**Choosing the pressure for a target lattice parameter a in LaAsO4 (I4_1/amd)**

This section looks for the pressure that brings the lattice parameter a of LaAsO4 (I4_1/amd) to 7.16 Å within 0.01 Å. Each run is a PET-OMat-S+D3(BJ) calculation in UPET 0.3.1. Runs can only be done at the following settings: 0, 4, 8, 12 and 16 GPa.

The first setting is 0 GPa, which gives 7.40 Å.

We know that pressure usually shortens the lattice parameters. With the current value too high, that points towards 4 GPa, and the run there gives 7.31 Å.

From the last two runs, a linear estimate puts the target at roughly 10.7 GPa. We run at 12 GPa, as close as we can get, and obtain 7.16 Å.

This is within the tolerance of the target, so the search stops here.